The task is to find, among 9 crystals of space group I4mm that contain silver, a crystal with a bulk modulus of 120.10 GPa, within 2.00 GPa. The bulk modulus is computed for one candidate after another, using MACE-MPA-0 in MACE. For each candidate, the formation energy is known from earlier work. We list them here.

\begin{tabular}{lr}
\hline
candidate & formation energy (eV/atom) \\
\hline
KNa2AgO2 & -1.09 \\
TiCu2AgMo & 0.16 \\
TiTaCu2Ag & 0.08 \\
Cu2AgAuSn2 & -0.02 \\
InCuAg & 0.04 \\
AlCoAg & -0.08 \\
Al2NiAgRu & -0.22 \\
AlCuAg & -0.10 \\
TiAlAg & -0.20 \\
\hline
\end{tabular}

Among crystals of space group I4mm that contain silver, a higher formation energy mostly goes with a higher bulk modulus. This is known from earlier results. It helps us choose the next candidate.

We start with TiCu2AgMo. The calculation gives 133.16 GPa. We are above the target. We therefore move to a lower formation energy. The candidate Cu2AgAuSn2 has −0.02 eV/atom and gives 71.53 GPa. From the last two points, a straight line predicts a formation energy of roughly 0.12 eV/atom. The nearest remaining crystal is TiTaCu2Ag, with 0.08 eV/atom. It yields 120.16 GPa. The value matches the target within the tolerance. This crystal is the one sought, found after three runs.